The task is to determine the strain along [111] under uniaxial stress that brings the volume per atom of SrTiO3 (cubic perovskite) to 12.04 Å³, allowing a deviation of 0.02 Å³. Each run is a PBE calculation in VASP. Consider only -3, -1.5, 0, +1.5 and +3 %, since runs at any other setting are not possible here.

The run at −1.5 % returns 12.15 Å³. The value so far is too high. Since stretching a crystal usually gives it more volume, the next setting is −3 %. It gives 12.05 Å³. The value is accepted. In total, two runs were made.